Which of 11 crystals of space group P-6m2 has a maximum atomic spin moment of 1.94 μB, within 0.07 μB? To answer this, the maximum atomic spin moment is calculated with PBE+D3(BJ) in GPAW for one candidate after another.

Previous calculations provide the volume per atom for all candidates, summarised here.

<table>
<tr><th>candidate</th><th>volume per atom (Å³)</th></tr>
<tr><td>Nb3MoS8</td><td>18.4</td></tr>
<tr><td>VInTe4</td><td>26.7</td></tr>
<tr><td>VCrS4</td><td>15.9</td></tr>
<tr><td>Ti3ReS8</td><td>17.9</td></tr>
<tr><td>TaReSe4</td><td>20.3</td></tr>
<tr><td>TaReS4</td><td>17.9</td></tr>
<tr><td>MnCdAsCl</td><td>24.6</td></tr>
<tr><td>VGaTe4</td><td>24.8</td></tr>
<tr><td>VAlTe4</td><td>25.0</td></tr>
<tr><td>VWO4</td><td>11.0</td></tr>
<tr><td>VBi2SbI2</td><td>28.5</td></tr>
</table>

The selection is guided by a trend seen in earlier results for crystals of space group P-6m2: a larger volume per atom mostly comes with a larger maximum atomic spin moment.

First, TaReSe4 is calculated, giving 0.36 μB.

That is too low. A candidate with a larger volume per atom is needed, so VInTe4 (26.7 Å³) comes next and gives 1.39 μB.

Since the value is too low, the next choice is VBi2SbI2, with a larger volume per atom of 28.5 Å³. The result is 1.93 μB.

That value is close enough to 1.94 μB, so this crystal is the one sought, found after three runs.